**Picking out a crystal of wanted ionisation energy from films that contain aluminium**

Using VASP 6.6.1 with revTPSS, we calculate the ionisation energy of 12 films that contain aluminium one at a time, until one reaches 5.717 eV within 0.100 eV. Geometries were relaxed with PBEsol before the runs reported here. For each candidate, the band gap from earlier calculations is as follows.

| candidate | crystal structure | film | band gap (eV) |
|---|---|---|---|
| InAlN2(110) | P4/mmm | 4.4 Å | 0.2 |
| AlGa2SbAs2(100) | Imm2 | 4.1 Å | 1.1 |
| Al2InAsP2(11-20) | P3m1 | 8.0 Å | 1.2 |
| AlIn2N3(010) | Imm2 | 20.3 Å | 0.5 |
| AlInTeC(11-20) | R3m | 7.7 Å | 1.1 |
| YAlN2(11-20) | R-3m | 9.6 Å | 1.4 |
| AlN(10-10) | wurtzite | 16.2 Å | 2.9 |
| AlGaInAs3(11-20) | P3m1 | 4.1 Å | 1.7 |
| AlBP2(11-20) | R3m | 3.5 Å | 1.7 |
| TaAlO4(100) | C2/m | 11.6 Å | 4.1 |
| Al3SbAs2(010) | Imm2 | 18.6 Å | 0.5 |
| Na3AlP2(001) | Ibam | 4.5 Å | 0.9 |

The choice is guided by earlier results for films that contain aluminium: where the band gap is larger, the ionisation energy is mostly higher as well.

The first candidate is InAlN2(110), with an ionisation energy of 3.727 eV.

The value lies below the target. Next is AlBP2(11-20), whose band gap of 1.7 eV is larger, and it gives 5.724 eV.

This crystal is the one sought, so the search ends after two runs.